## Adjusting biaxial strain in the (0001) plane to reach a set volume per atom in BiSbTe2S (R3m)

The question was which biaxial strain in the (0001) plane gave BiSbTe2S (R3m) a volume per atom of 31.02 Å³, within 0.05 Å³. It was answered with calculations using r2SCAN+D4 in VASP 6.6.1. Runs were possible only at the following settings: -2, -1, 0, +1 and +2 %.

The search began at +2 %, which gave 31.25 Å³. The current value was too high, and stretching a crystal usually gives it more volume. Accordingly, +1 % was chosen as the next setting. Its run gave 31.00 Å³. With the result within the tolerance around the target of 31.02 Å³, the search was complete after two runs. Between the runs made, the value of exactly 31.02 Å³ corresponded to about +1.08 %.